**Finding the pressure at which In2SeS (Pmn2_1) reaches a given lattice parameter c**

Using PET-OMat-S in UPET, we search for the pressure at which the lattice parameter c of In2SeS (Pmn2_1) lies within 0.0100 Å of 11.1549 Å. Only the settings 0, 2, 4 and 6 GPa are open to calculation, so the search proceeds over this list alone.

We begin at 0 GPa and obtain 10.8137 Å. The first run sat at the very edge of the available settings, and its value came out too low. That leaves only one direction in which to move, so the next run uses 2 GPa. The result is 11.0043 Å. Drawing a straight line through the last two results, we expect the target near 3.6 GPa. We therefore run at 4 GPa, the closest setting available, and obtain 11.1249 Å. The value moved the right way, though not far enough. A run further on, at 6 GPa, gives 11.1489 Å. The result is within the tolerance of the target, so we stop here, having made four runs.